At which biaxial strain in the (110) plane does the product of resistivity and mean free path of V (bcc) reach 3.378 ×10⁻¹⁶ Ω m², within 0.005 ×10⁻¹⁶ Ω m²? This is determined here through PBEsol calculations in Elk. The admissible settings are limited to -0.75, 0, +0.75 and +1.5 %.

A first calculation is made at +0.75 %, with the result 3.394 ×10⁻¹⁶ Ω m². Being too high, the result calls for a second run to establish the direction. At 0 %, the value is 3.375 ×10⁻¹⁶ Ω m². The value is sufficiently close to the target of 3.378 ×10⁻¹⁶ Ω m², and the search is complete after two runs. An interpolation between the runs places the exact value of 3.378 ×10⁻¹⁶ Ω m² at approximately +0.118 %.